# Finding the share of As replaced by P that gives InBAs2 (P-4m2) its target mean nearest-neighbour distance

The question for InBAs2 (P-4m2) is at which share of As replaced by P its mean nearest-neighbour distance reaches 2.190 Å, within 0.004 Å. We answer it with PBE calculations in VASP 6.6.1. Keep in mind that the calculations can only be done at 0, 25, 50, 75 and 100 %.

The first run, at 0 %, gives 2.301 Å. Run one was already at the end of the range, and the value was too high. That leaves one direction to go, so the next run used 25 %. Result: 2.234 Å. The straight line through the two most recent runs hits the target around 41 %. At 50 %, the nearest available setting, we get 2.217 Å. From the last two runs, a linear estimate lands at about 90 %. The closest setting we can use is 100 %. Result: 2.188 Å. That result is within the tolerance, which wraps up the search after four runs.